The question is at which biaxial strain in the (001) plane the band gap of SiGe (I-4m2) reaches 0.347 eV, within 0.009 eV. I answer it with PBEsol calculations in VASP. Keep in mind that the setup allows -2.4, -1.6, -0.8 and 0 % and nothing else.

My first run is at 0 %. It gives 0.372 eV. The first run was made at an extreme of the available settings, and the value obtained was too high. Only the settings on one side therefore remain, and -1.6 % is taken next. It gives 0.252 eV. The results at -1.6 % and 0 % lie on either side of the target, so -0.8 % is next. It gives 0.349 eV. That result is close enough to 0.347 eV, and the search ends after three runs. Interpolating between the runs, exactly 0.347 eV would come at about -0.816 %.